For InP (zinc blende), we search for the share of P replaced by As that gives a volume per atom of 28.13 Å³ within 0.08 Å³, using GFN1-xTB in tblite 0.8.0. Runs exist only at the following settings: 0, 25, 50, 75 and 100 %.

Starting at 50 %, the calculation gives 27.24 Å³. Since the value is too low and one run gives no direction, the next run goes to 0 %. It returns 26.66 Å³. That step points the wrong way, so we try 75 %, on the other side, and obtain 27.66 Å³. The direction is right but the step is too small. A run further on, at 100 %, gives 28.16 Å³. With this result inside the tolerance, the search is complete.

All runs mentioned above appear in the table below, from first to last.

```
share replaced (%)	volume per atom (Å³)
50	27.24
0	26.66
75	27.66
100	28.16
```